Worked example: choosing from crystals that contain hafnium by band gap

We are given 12 crystals that contain hafnium and wish to find one whose band gap lies within 0.20 eV of 2.02 eV. The band gap is computed for a single candidate at a time, with PBE in CP2K 2026.2.

The table lists the candidates together with their mean atomic masses, which are already known.

```
candidate	structure	mean atomic mass (u)
ZrHf2O6	P-3m1	60.5
HfTaGa4	Pmmm	106.4
ZrHfTi2S8	Pm	51.8
Zr2HfTiO8	C222	44.7
MgHfAl2O6	R32	35.3
KScHf2O6	C2/m	53.7
Hf2Te2H3F	Fmmm	79.3
ZrHfSi4	Amm2	63.7
BaSrHfTiO6	Pmm2	54.7
Hf2AlCu	P4/mmm	111.9
Hf2PC	P-3m1	100.0
HfTi3As3C	R3m	69.9
```

Among crystals that contain hafnium, a higher mean atomic mass has mostly gone with a smaller band gap in earlier results, and this guides which candidate to try.

1. The first candidate is HfTaGa4, whose band gap comes out at 0.00 eV.
2. Too low, so a lower mean atomic mass is wanted. We take Hf2Te2H3F (79.3 u), which yields 0.00 eV.
3. The target has not been reached, and so the next choice is ZrHfTi2S8, with a lower mean atomic mass (51.8 u). This gives 0.64 eV.
4. Since the value is too low, we choose MgHfAl2O6, with a lower mean atomic mass of 35.3 u, and obtain 3.84 eV.
5. The straight line through the last pair of results reaches the target at a mean atomic mass of about 44.7 u. We therefore take Zr2HfTiO8, whose mean atomic mass is 44.7 u, and find 2.92 eV.

After five runs, the position is as follows. The search rule and the values already obtained place the wanted mean atomic mass between 44.7 u and 51.8 u, yet no remaining candidate lies within those limits. The nearest we came was Zr2HfTiO8, with 2.92 eV.